Selecting from crystals that contain tungsten by formation energy

Among 11 crystals that contain tungsten, we looked for a formation energy of -0.42 eV/atom, within 0.03 eV/atom. The formation energy was computed with r2SCAN+D3(BJ) in GPAW for one candidate at a time. The candidates and their volume per atom, taken from earlier calculations, are given below.

```
candidate	volume per atom (Å³)
NbW2MoSe8 (Pmm2)	20.77
ZrWSeS3 (P3m1)	20.62
WTeS (P-6m2)	21.27
NbW2MoS8 (P3m1)	18.23
NbW3SeS7 (P3m1)	18.52
PtWTe4 (P2_1/m)	26.34
W4Te3Se5 (P3m1)	22.17
WTeSe (Pm)	23.07
W2Se3S (Cm)	19.93
TaNbW2Se7S (Pm)	20.95
TaWSe3S (P3m1)	20.59
```

Earlier results for crystals that contain tungsten show that those with a larger volume per atom mostly have a higher formation energy. We used this to guide the choice.

The first candidate is WTeSe. Its formation energy is -0.36 eV/atom.

The value is too high. The next candidate, W4Te3Se5, has a smaller volume per atom of 22.17 Å³ and gives -0.41 eV/atom.

Its value matches -0.42 eV/atom within the tolerance, so this crystal is the one we looked for.